## Searching crystals that contain tellurium for a chosen density

The goal is a density of 4.7 g/cm³, with a tolerance of 0.2 g/cm³, among 11 crystals that contain tellurium. We work through them one by one with AM05 calculations in VASP 6.6.1. What we already know for every candidate is the mean atomic mass, listed here.

| candidate | mean atomic mass (u) |
|---|---|
| CoPd3Te2SeS (P3m1) | 93 |
| Mg6TeSeS4 (P3m1) | 40 |
| GeTe (R3m) | 100 |
| HgTe (wurtzite) | 164 |
| GaInTeS (Pm) | 86 |
| Ga2CdTe4 (I-4) | 109 |
| ZnTe (P6_422) | 96 |
| TaTe2 (Pa-3) | 145 |
| GeTe2 (P4_12_12) | 109 |
| Be4Te3O (P-43m) | 54 |
| LiInTe2 (R3m) | 94 |

Among crystals that contain tellurium, a higher mean atomic mass has mostly gone with a higher density in earlier results, so we can use the mean atomic mass as a guide.

We start with ZnTe, and its density comes out at 6.3 g/cm³. We're over the target, so the next candidate should have a lower mean atomic mass. GaInTeS has 86 u, and it comes out at 4.8 g/cm³. Since the result is within the tolerance of the target value, this is the crystal we wanted.